Here we look for the share of In replaced by Al at which the lattice parameter a of Ga2In3As2P3 (Cm) equals 13.11 Å, within 0.03 Å, based on PET-OMat-S calculations in UPET. Runs are available only at the following settings: 0, 33.3, 66.7 and 100 %.

The first calculation is done at 33.3 % and comes out at 13.57 Å. That is too high. One run does not show which way to go, so a second run follows at 66.7 %. It gives 13.34 Å.

The last step went the right way but not far enough, so the next run goes further, to 100 %. It gives 13.12 Å. That is within the tolerance of the target, so the search ends after three runs in total.